**Screening single layers for a target electron affinity**

There are 13 single layers. We need one with an electron affinity of 5.03 eV within 0.10 eV. Each candidate is run separately with RPBE in GPAW. The candidates and their band gap, as found in earlier calculations, are as follows.

| candidate | band gap (eV) |
|---|---|
| InSe | 1.300 |
| MnBi2Te4 | 0.742 |
| Al2PN | 0.993 |
| MnBi2Se4 | 0.613 |
| BiClO | 2.739 |
| SnSe2 | 0.868 |
| MnBi2S4 | 0.895 |
| BiSbSe3 | 0.683 |
| WTe2 | 1.007 |
| MoTe2 | 1.018 |
| BN | 4.554 |
| YClO | 5.198 |
| ZrSeS | 0.848 |

For single layers, earlier results show a trend: those with a larger band gap mostly have a smaller electron affinity. The search uses this. First candidate: BiClO. Its electron affinity is 4.83 eV. Too low. We choose InSe, with a smaller band gap of 1.300 eV. It gives 4.54 eV. InSe breaks the rule of thumb. Its result is further from the target, so the band gap alone is not enough. The search continues. As the result is too low, we proceed to BiSbSe3, whose band gap of 0.683 eV is smaller. The calculation gives 4.98 eV. This crystal fits the target 5.03 eV. The search ends here, after three runs.